Calculations with PBE, carried out in VASP, are used to find the pressure that brings the volume per atom of Nb2SiC (Pmmn) to 13.844 Å³, within 0.040 Å³. Runs exist for 0, 3, 6 and 12 GPa only.

The first run, at 0 GPa, gives 14.274 Å³. So far the result is too high, and pressure lowers the volume per atom. The search therefore moves to 6 GPa, which gives 13.843 Å³.

Here the result is close enough to 13.844 Å³ to fall within the tolerance, which ends the search. An exact value of 13.844 Å³ corresponds, by interpolation, to about 5.99 GPa.